Screening of crystals that contain indium by band gap

A crystal with a band gap of 4.13 eV, to within 0.20 eV, is to be found among 15 crystals that contain indium. Each candidate is calculated in turn with r2SCAN+rVV10 in VASP. Prior to these calculations, all structures were relaxed with r2SCAN.

The mean atomic mass of each candidate is already known and is listed below.

```json
[
  {"candidate": "Al3InP2O10", "structure": "P1", "mean atomic mass (u)": 26.11},
  {"candidate": "In4SeSO4", "structure": "P-6m2", "mean atomic mass (u)": 63.43},
  {"candidate": "NaInS2", "structure": "I-42d", "mean atomic mass (u)": 50.48},
  {"candidate": "Y2Sc3InN6", "structure": "C2/m", "mean atomic mass (u)": 42.63},
  {"candidate": "YScIn2N4", "structure": "I-4m2", "mean atomic mass (u)": 52.44},
  {"candidate": "AlIn3O6", "structure": "R3", "mean atomic mass (u)": 46.74},
  {"candidate": "Sc2GaInO6", "structure": "R3", "mean atomic mass (u)": 37.04},
  {"candidate": "AlGa2In3Sb4P2", "structure": "C2", "mean atomic mass (u)": 88.32},
  {"candidate": "AlInPO5", "structure": "P1", "mean atomic mass (u)": 31.60},
  {"candidate": "LiInSeS", "structure": "I2_12_12_1", "mean atomic mass (u)": 58.20},
  {"candidate": "AlGaIn2Sb4", "structure": "Cm", "mean atomic mass (u)": 101.67},
  {"candidate": "InNiSn2", "structure": "P-6m2", "mean atomic mass (u)": 102.73},
  {"candidate": "LiInAuSn", "structure": "F-43m", "mean atomic mass (u)": 109.36},
  {"candidate": "In5As3P2", "structure": "Imm2", "mean atomic mass (u)": 86.08},
  {"candidate": "KInS2", "structure": "R-3m", "mean atomic mass (u)": 54.51}
]
```

In the earlier results for crystals that contain indium, the band gap was mostly smaller for crystals whose mean atomic mass is higher. This trend guided the order in which candidates were examined. The search begins with YScIn2N4, which gives 1.56 eV. With the result too low, Al3InP2O10 is taken next, as its mean atomic mass of 26.11 u is lower. It gives 4.16 eV. The target 4.13 eV is thereby met, so this crystal was taken as the one looked for.